The question is at what share of Zn replaced by Cd the volume per atom of Zn5TeS4 (I-4m2) equals 28.168 Å³, give or take 0.300 Å³. Each run is a PET-OMat-S calculation in UPET. Only a fixed set of settings can be run here: 0, 40, 60, 80 and 100 %.

At 40 %, the result is 24.202 Å³. That is too low. One run alone does not tell which way to go, so the next is at 60 %. It gives 25.365 Å³. The last step helped but fell short, so we go on to 80 %, which gives 26.666 Å³. That was the right way, though not far enough. A run further on, at 100 %, gives 28.007 Å³. Close enough to the target of 28.168 Å³. The search ends after four runs.